**Searching among crystals of space group P4/mmm for a crystal with a chosen density**

Among 11 crystals of space group P4/mmm, one with a density of 6.4 g/cm³ within 0.4 g/cm³ is sought. The calculations use r2SCAN in VASP, one candidate at a time. Each candidate comes with a known mean atomic mass, listed here.

| candidate | mean atomic mass (u) |
|---|---|
| CuIr | 127.88 |
| CsCaIBr2 | 91.94 |
| SrCaO2 | 39.92 |
| Pt2SiGe | 122.72 |
| CdCo2Si | 64.59 |
| NaNb4O5F | 44.87 |
| Ba2Zr3SnO9 | 54.07 |
| AgInTe2 | 119.47 |
| Al2TeS | 53.41 |
| Ba2TiRuO6 | 51.96 |
| Cs2CaV4O12 | 36.93 |

The choice of candidates draws on earlier results for crystals of space group P4/mmm, in which those with a higher mean atomic mass mostly show a higher density. Starting with NaNb4O5F, the calculation gives 5.8 g/cm³. The value lies below the target. A candidate with a higher mean atomic mass is needed. Ba2TiRuO6, at 51.96 u, gives 6.7 g/cm³. With this result the crystal that was looked for has been found.